Share of P replaced by As as a control on the density of Al3Ga2InP6 (Cm)

At which share of P replaced by As does the density of Al3Ga2InP6 (Cm) come to 3.50 g/cm³, within 0.10 g/cm³? We answer this with GFN1-xTB calculations in tblite. Runs are available at 0, 33.3, 66.7, 83.3 and 100 % and at no other setting.

Our first run uses 100 % and returns 4.73 g/cm³.

With the first run at an end setting already too high, the search continues in the one direction left open. It tries 66.7 % and obtains 4.25 g/cm³.

Drawing a straight line through the last two results places the target near 15 %. We take 0 %, the nearest setting we can use, and obtain 3.22 g/cm³.

From the last two runs, a linear estimate puts the target at about 18 %. The run at 33.3 %, the nearest available setting, returns 3.75 g/cm³.

Settings 0 % and 33.3 % are neighbours, and their results enclose the target of 3.50 g/cm³. Neither result lies within the tolerance, so the search stops without a match. The nearest result belongs to 33.3 % (3.75 g/cm³), and a straight line between the two reaches 3.50 g/cm³ at roughly 18 %.